### Which of the crystals that contain lead comes closest to a target formation energy?

Calculations with PBE in CP2K 2026.2, one candidate at a time, are used to find which of 13 crystals that contain lead has a formation energy of -0.4579 eV/atom, within 0.1000 eV/atom.

We already know the mean atomic mass of all candidates:

\begin{tabular}{lrr}
\hline
candidate & structure & mean atomic mass (u) \\
\hline
Sr2TiPbO6 & Fm-3m & 52.63 \\
GePb4Te2Se3 & Cm & 139.35 \\
GeSn3Pb2 & Imm2 & 140.53 \\
SrPb2TeO6 & Fm-3m & 72.56 \\
SnPb6S7 & R-3 & 113.31 \\
BaZr2TiPb2O9 & P3m1 & 61.74 \\
Si2Ge2PbC & Imm2 & 70.11 \\
Ca2HfPbO6 & I4/m & 56.18 \\
CaZrNbPbO6 & F-43m & 52.74 \\
TaFePb2O6 & Pmm2 & 74.72 \\
SiGe3Pb2 & Cm & 110.06 \\
AuPdPb8 & C222 & 196.10 \\
Hf2TiPb3O9 & Cm & 78.03 \\
\hline
\end{tabular}

For crystals that contain lead, earlier results suggest that the formation energy tends to be higher when the mean atomic mass is higher. We let this guide the search.

Our first choice is Ca2HfPbO6, which gives -2.4972 eV/atom. The result is below the target. The next candidate should have a higher mean atomic mass, so we take GeSn3Pb2 (140.53 u) and obtain 0.1311 eV/atom. From a straight line through the last two results we estimate a mean atomic mass of 121.63 u. The nearest candidate left is SnPb6S7, with 113.31 u, giving -0.5349 eV/atom. We have found the crystal we were looking for, which ends the search.